**Adjusting share of Ag replaced by Cu to reach a target mean nearest-neighbour distance in AgBr (rock salt)**

The question is at which share of Ag replaced by Cu the mean nearest-neighbour distance of AgBr (rock salt) reaches 2.79 Å, within 0.01 Å. We answer it with r2SCAN calculations in VASP. Keep in mind that the calculations are available at 0, 25, 50, 75 and 100 % and at no other settings.

We start at 0 %. This gives 2.89 Å.

Starting from an extreme setting, the first result was too high. Settings on that side are exhausted by definition, so we move inward to 25 %. The result there is 2.85 Å.

Since the last step moved toward the target without reaching it, we go further, to 50 %, and obtain 2.80 Å.

That meets the target within the tolerance, which ends the search after three runs.